This brief searches 11 films with (010) faces that contain sulfur for a minimum direct gap of 0.85 eV within 0.09 eV. Candidates are calculated one by one with PBEsol in VASP 6.6.1.

The mean nearest-neighbour distance of each candidate, from earlier calculations, is listed below.

| candidate | crystal structure | film | mean nearest-neighbour distance (Å) |
|---|---|---|---|
| Zn5TeSeS3(010) | Imm2 | 3.9 Å | 2.300 |
| Zn2SeS(010) | Pmc2_1 | 6.7 Å | 2.329 |
| ZnPbS2(010) | Cm | 3.7 Å | 2.357 |
| Na2SO4(010) | Fddd | 9.8 Å | 1.724 |
| MgZnCd2S4(010) | Cm | 6.0 Å | 2.365 |
| BaSn2PbS4(010) | C2/m | 10.5 Å | 2.692 |
| Pb2TeS(010) | – | 8 Å, S at the surface | 2.941 |
| Al3GaS6(010) | Cm | 5.4 Å | 2.228 |
| Cd2SeS(010) | Pmc2_1 | 21.9 Å | 2.547 |
| MgZn2CdS4(010) | Cm | 3.9 Å | 2.287 |
| Ag2SO4(010) | Fddd | 11.3 Å | 1.716 |

Among films with (010) faces that contain sulfur, a larger mean nearest-neighbour distance has mostly gone with a smaller minimum direct gap in earlier results. The choice follows this. The search starts with Zn2SeS(010), which gives 1.84 eV. Too high, so the search moves to a larger mean nearest-neighbour distance and takes BaSn2PbS4(010), with 2.692 Å. The result is 0.85 eV. That matches the target of 0.85 eV within the tolerance, so this is the crystal looked for, found after two runs.